## Locating the wanted minimum direct gap among films with (100) faces

Task: find which of 10 films with (100) faces has a minimum direct gap of 1.367 eV, within 0.100 eV. The minimum direct gap is calculated for one candidate at a time with r2SCAN in the unnamed plane-wave code.

Each candidate's mean nearest-neighbour distance, as obtained in earlier calculations, is given here.

| candidate | crystal structure | film | mean nearest-neighbour distance (Å) |
|---|---|---|---|
| LaAgSO(100) | P4/nmm | 4.1 Å | 2.3829 |
| MgBi2O6(100) | P4_2/mnm | 7.3 Å | 2.0409 |
| Sc2GaN3(100) | Cmc2_1 | 16.1 Å | 2.0030 |
| Ga2O3(100) | Pbcn | 7.4 Å | 1.8876 |
| Cd2SiSnP4(100) | I-4 | 11.5 Å | 2.3592 |
| Li2GeO3(100) | Cmc2_1 | 4.8 Å | 1.7832 |
| Cu2SnTe3(100) | Imm2 | 4.3 Å | 2.5504 |
| SrTiO3(100) | I4/mcm | 11.0 Å | 1.9899 |
| TaVO5(100) | Pmn2_1 | 7.5 Å | 1.7458 |
| Sr2ZnCu2S2O2(100) | I4/mmm | 6.0 Å | 2.2404 |

Among films with (100) faces, earlier results show that a larger mean nearest-neighbour distance mostly goes with a smaller minimum direct gap. This guides the choice of candidates.

The first candidate is SrTiO3(100), with a minimum direct gap of 2.941 eV. Since the value is too high, the next candidate is Cd2SiSnP4(100), whose mean nearest-neighbour distance is larger (2.3592 Å). Result: 1.121 eV. Linear estimate: mean nearest-neighbour distance of about 2.3093 Å. Nearest remaining candidate: Sr2ZnCu2S2O2(100) (2.2404 Å), giving 0.655 eV. For Sr2ZnCu2S2O2(100), the result moved the wrong way despite its mean nearest-neighbour distance, so the rule of thumb is not exact. The search goes on. Next, with a smaller mean nearest-neighbour distance: MgBi2O6(100) (2.0409 Å), giving 1.184 eV. The linear estimate from the last two results is a mean nearest-neighbour distance of about 1.9719 Å. The closest candidate left is Sc2GaN3(100), at 2.0030 Å, which gives 1.379 eV. This crystal is the one sought, and the search ends.